At what biaxial strain in the (0001) plane does the in-plane stress of InGaZnO4 (R3m) come to 3.639 GPa, within 0.400 GPa? Calculations with PBE in VASP 6.6.1 answer this. Results are available solely for -1.6, -0.8, +0.8 and +1.6 %.

The search starts at -0.8 %, with -2.102 GPa.

The value so far is too low. Since more stretching needs more tensile stress, the next run uses +0.8 %, which gives 1.873 GPa.

A linear estimate places the target at about +1.51 %. The run at the nearest setting, +1.6 %, yields 3.589 GPa.

The result matches the target of 3.639 GPa within the tolerance, so the search ends after three runs.